The aim is to find the share of Zn replaced by Cd at which the Poisson's ratio of ZnO (zinc blende) reaches 0.4030, within 0.0020. This is determined by calculations with SevenNet-l3i5 in SevenNet. The runs are restricted to the settings 0, 25, 50, 75 and 100 %.

The first setting tested was 0 %, giving 0.3688. A value that was too low was obtained with the first run, which used an extreme setting. Settings on one side only are left to be tried. 50 % was run next and yielded 0.3939. From a straight line through the last two points, the target is expected at approximately 68 %, so the nearest available setting, 75 %, was used next, giving 0.4019. With this result inside the tolerance, the search was concluded after three runs.